Here 15 crystals of space group R-3m are searched for a formation energy of −1.2824 eV/atom, within 0.0700 eV/atom. r2SCAN+rVV10 runs in VASP take them one after another. Already at hand is the mean atomic mass of every candidate:

```json
[
  {"candidate": "AlSiSe", "mean atomic mass (u)": 44.68},
  {"candidate": "AgBi2", "mean atomic mass (u)": 175.28},
  {"candidate": "LiInS2", "mean atomic mass (u)": 46.47},
  {"candidate": "Zr3C2", "mean atomic mass (u)": 59.54},
  {"candidate": "LiInO2", "mean atomic mass (u)": 38.44},
  {"candidate": "GeBi2Sb2I2", "mean atomic mass (u)": 141.13},
  {"candidate": "K4CdAs2", "mean atomic mass (u)": 59.81},
  {"candidate": "AlSiTe", "mean atomic mass (u)": 60.89},
  {"candidate": "Sc2Se3", "mean atomic mass (u)": 65.37},
  {"candidate": "TaS2", "mean atomic mass (u)": 81.69},
  {"candidate": "ScGaN2", "mean atomic mass (u)": 35.67},
  {"candidate": "PbSb2Te4", "mean atomic mass (u)": 137.30},
  {"candidate": "NaTlS2", "mean atomic mass (u)": 72.87},
  {"candidate": "NiBr2", "mean atomic mass (u)": 72.83},
  {"candidate": "LiInSe2", "mean atomic mass (u)": 69.93}
]
```

The choice rests on earlier results for crystals of space group R-3m. There, the formation energy is mostly higher where the mean atomic mass is higher. The first candidate is LiInO2. Its formation energy comes out as −2.0087 eV/atom. The last result is below the target, so the search moves to a higher mean atomic mass. TaS2, with 81.69 u, gives −1.2410 eV/atom. With this result, the crystal sought is identified.